**Which of the crystals of two elements has the wanted density**

Which of 15 crystals of two elements has a density of 14.42 g/cm³, within 0.40 g/cm³? We calculate the density for one candidate at a time with LDA in GPAW 26.7.0.

The mean atomic mass of every candidate is known in advance. It is listed below.

```
candidate            mean atomic mass (u)
FeTe2 (Pa-3)                       103.68
Ge3C2 (Cm)                          48.38
TiO2 (P6_3/mmc)                     26.62
BN (NiAs type)                      12.41
TiC (rock salt)                     29.94
LaPt2 (cubic Laves)                176.36
Ge11C (P3m1)                        67.58
Al2W (P6_222)                       79.27
FeSi (CsCl type)                    41.97
TaAg (CsCl type)                   144.41
HfC (zinc blende)                   95.25
AlB2 (P6/mmm)                       16.20
GeO2 (rutile)                       34.88
SiC (rock salt)                     20.05
Ag2Se (Cmce)                        98.24
```

Earlier results for crystals of two elements link the two properties: a higher mean atomic mass usually means a higher density. We use this to choose.

Ag2Se is tried first. Its density is 8.69 g/cm³. That is too low. So we take a crystal with a higher mean atomic mass: TaAg, at 144.41 u. It gives 14.29 g/cm³. TaAg gives 14.29 g/cm³, close enough to 14.42 g/cm³. The search ends after two runs.